Finding the strain along [110] under uniaxial stress at which CdTe (rock salt) reaches a target mean nearest-neighbour distance

The aim is to find the strain along [110] under uniaxial stress at which CdTe (rock salt) has a mean nearest-neighbour distance of 3.036 Å, within 0.001 Å. Each run is an r2SCAN calculation in VASP 6.6.1. Only the settings -2.25, -1.5, -0.75 and 0 % are available for runs.

The search begins at 0 %, which gives 3.042 Å. The result so far is too high, and stretching a crystal usually moves its atoms apart. This points to −0.75 %. Result: 3.036 Å. This is within the tolerance, and the search ends after two runs.